## Finding a crystal with a chosen work function among films that contain magnesium

Among 11 films that contain magnesium, one with a work function of 3.34 eV is wanted, to within 0.03 eV. The work function is obtained for each candidate in turn with PBEsol, using VASP 6.6.1.

The table below gives the mean nearest-neighbour distance of each candidate, taken from earlier calculations.

| candidate | crystal structure | film | mean nearest-neighbour distance (Å) |
|---|---|---|---|
| LiMg7(11-20) | P-6m2 | 6.3 Å | 3.0579 |
| Mg2Al3Ga5Au5(110) | – | 11 Å, Mg at the surface | 2.5909 |
| MgAl2Cu(001) | Cmcm | 10.7 Å | 2.5199 |
| LiMg(110) | CsCl type | 14.5 Å | 2.9357 |
| BaCaMg4(10-10) | – | 11 Å, Ba at the surface | 3.2128 |
| YMgTl(10-10) | – | 13 Å, Tl at the surface | 2.9793 |
| Mg3NiC4(010) | Immm | 10.8 Å | 1.7691 |
| Mg9In6Sn5(0001) | – | 13 Å, In at the surface | 3.0704 |
| Mg3Al4Tl2Cu3(001) | – | 11 Å, Tl at the surface | 2.5981 |
| MgFeRh2(110) | – | 8 Å, Mg at the surface | 2.5049 |
| Li5Mg6Al9(111) | – | 12 Å, Mg at the surface | 2.7795 |

Previous work on films that contain magnesium shows that a larger mean nearest-neighbour distance usually goes with a smaller work function. Within films that contain magnesium, this serves as a guide when choosing which candidate to calculate.

For MgFeRh2(110), the first candidate, the work function comes out at 4.20 eV.

This is too high, so the next candidate has a larger mean nearest-neighbour distance: BaCaMg4(10-10), with 3.2128 Å. It gives 2.52 eV.

On a straight line through the two latest results, the target corresponds to a mean nearest-neighbour distance of about 2.8673 Å. Among the remaining candidates LiMg(110) is nearest, with 2.9357 Å. Its value is 3.70 eV.

A linear estimate from the last two results places the target at a mean nearest-neighbour distance of about 3.0202 Å. The nearest remaining candidate is LiMg7(11-20), at 3.0579 Å, which yields 3.35 eV.

The search therefore ends here, after four runs, with this crystal as the answer.